Adjustment of biaxial strain in the (0001) plane to set the maximum zone-centre phonon frequency without LO shift of ZnHgSeS (P3m1)

The maximum zone-centre phonon frequency without LO shift of ZnHgSeS (P3m1) was to be brought to 300.58 cm⁻¹, within 0.40 cm⁻¹, by choice of the biaxial strain in the (0001) plane. The runs used PET-MAD-S 1.6 in UPET. Only the settings -0.8, 0, +0.8 and +1.6 % were available for the runs.

The search began at 0 %, which gave 306.27 cm⁻¹.

Too high so far. One run alone could not show the direction, and a second was made at +1.6 %, with 300.55 cm⁻¹. This was close enough to 300.58 cm⁻¹, and the search was closed after two runs.